### Looking through crystals of three elements for a given volume per atom

The question is which of 13 crystals of three elements has a volume per atom of 24.1 Å³, within 0.9 Å³. I calculated the volume per atom for one candidate at a time, with PET-OMat-S in UPET. Each candidate's mean atomic mass is already available. I list them below.

| candidate | structure | mean atomic mass (u) |
|---|---|---|
| VCoB2 | I-4m2 | 33 |
| LiBeAs | P4/nmm | 30 |
| Ga3SbAs2 | C222 | 80 |
| Rb2PtGe2 | P-3m1 | 102 |
| Al6SbAs5 | P3m1 | 55 |
| VAlO3 | cubic perovskite | 25 |
| Cu5AgSn2 | Pmm2 | 83 |
| CsAgCl2 | Cmcm | 78 |
| PrFeS3 | cubic perovskite | 59 |
| MnNiSb6 | C2/m | 106 |
| Al4CuRu | P4/mmm | 45 |
| TaCo6W | P-6m2 | 90 |
| Sc4InN5 | I4/mmm | 36 |

Among crystals of three elements, a higher mean atomic mass mostly goes with a larger volume per atom. That is what earlier results show. It guided my choice here.

The search began with Cu5AgSn2. That gives 15.4 Å³.

That is too low. So the next candidate has a higher mean atomic mass: MnNiSb6, at 106 u. It gives 24.7 Å³.

This is the one. The search among the crystals stops here.